Target: a density of states near the Fermi level of 0.344 states/eV per atom, within 0.020 states/eV per atom, among 11 films that contain tungsten. Each candidate is calculated separately with r2SCAN in the unnamed plane-wave code. The table lists the mean nearest-neighbour distance of each candidate, known from previous calculations.

| candidate | crystal structure | film | mean nearest-neighbour distance (Å) |
|---|---|---|---|
| Ta10CuRuW8(110) | – | 9 Å, Cu at the surface | 2.704 |
| TiW2(010) | Cmmm | 13.5 Å | 2.679 |
| WB3(10-10) | R-3m | 6.0 Å | 1.801 |
| TaWSi4(010) | Cmmm | 12.0 Å | 2.552 |
| YWO4(010) | Cmmm | 3.4 Å | 2.029 |
| WMo5(100) | P2/m | 10.8 Å | 2.587 |
| W4Mo(0001) | R-3m | 9.1 Å | 2.579 |
| W2Mo5B14(11-20) | – | 11 Å, W at the surface | 1.943 |
| NbWSi(001) | – | 10 Å, Si at the surface | 2.611 |
| TaWMo2(010) | Cmm2 | 11.4 Å | 2.710 |
| W2Mo(10-10) | CdI2 type | 15.4 Å | 2.646 |

Past results on films that contain tungsten point one way. A larger mean nearest-neighbour distance usually comes with a higher density of states near the Fermi level, and that helps decide what to try.

NbWSi(001) goes first and comes out at 0.651 states/eV per atom.

That's too high, so next is a crystal with a smaller mean nearest-neighbour distance: YWO4(010), at 2.029 Å. It gives 0.515 states/eV per atom.

The result is above the target, so the next candidate should have a smaller mean nearest-neighbour distance. WB3(10-10) has 1.801 Å and comes out at 0.343 states/eV per atom.

That matches the target of 0.344 states/eV per atom, and the search is done after three runs.